# Finding the biaxial strain in the (010) plane that gives Al3GaInP5 (Imm2) a chosen strain normal to the plane

The question here is at which biaxial strain in the (010) plane the strain normal to the plane of Al3GaInP5 (Imm2) reaches -0.84 %, within 0.20 %. I answered it with PBE+D4 calculations in CP2K. We were limited to runs at -2.4, -1.2, +1.2 and +2.4 %.

At +2.4 %, the first run gives -1.34 %.

So far the result is too low. Since a crystal that is stretched in a plane usually gets thinner across it, the next setting should be +1.2 %. The run with +1.2 % gives -0.71 %. This value is close enough to -0.84 %. No further runs are needed.